### Number of layers needed to reach a target ionisation energy for AsI3 (P-31m)

Goal: find the number of layers at which AsI3 (P-31m) has an ionisation energy of 6.37 eV within 0.01 eV, using LDA calculations in VASP 6.6.1. Structures used here were relaxed beforehand with PBE+D3(BJ). Sampling is restricted to 1, 2, 3 and 4 layers, with nothing in between.

First run: 3 layers, giving 6.24 eV.

That is too low, and one run does not show which way to go, so a second run follows at 4 layers. It gives 6.22 eV.

Moving away from the target calls for a reversal: 2 layers yields 6.30 eV.

Since the last step fell short, the next run goes further, to 1 layer, and gives 6.37 eV.

The target of 6.37 eV is met within the tolerance, and the search is complete after four runs.